My aim was to find a crystal among 11 films with (100) faces with a surface energy of 0.59 J/m², allowing a deviation of 0.04 J/m². Each candidate was calculated separately with PET-MAD-S 1.6+D3(BJ) in UPET.

For each candidate, the mean nearest-neighbour distance is known from earlier calculations, as shown in the following table.

| candidate | crystal structure | film | mean nearest-neighbour distance (Å) |
|---|---|---|---|
| ZrTiO4(100) | I-4m2 | 3.9 Å | 1.90 |
| Mg2CdO3(100) | C2/m | 13.2 Å | 2.11 |
| YSc2InN4(100) | I-4m2 | 6.9 Å | 2.23 |
| ZnCdTe2(100) | Pmn2_1 | 6.8 Å | 2.64 |
| ZrO2(100) | Pca2_1 | 5.3 Å | 2.01 |
| Cu2SiS3(100) | Cmc2_1 | 16.2 Å | 2.16 |
| YScN2(100) | P4/nmm | 5.0 Å | 2.15 |
| Ga3In2SbAs4(100) | I-4m2 | 4.2 Å | 2.48 |
| Al2BAsP2(100) | I-4m2 | 5.5 Å | 2.19 |
| LiBeAs(100) | P4/nmm | 5.6 Å | 2.34 |
| CaLi2SiO4(100) | I-42m | 7.6 Å | 1.78 |

Among films with (100) faces, a larger mean nearest-neighbour distance mostly goes with a lower surface energy, according to earlier results. This helped me decide which candidate to try.

I started with LiBeAs(100), which gave 0.93 J/m². Since the result was above the target, I moved to a larger mean nearest-neighbour distance and tried Ga3In2SbAs4(100) (2.48 Å), which gave 0.59 J/m². I took this crystal as the answer, having made two runs.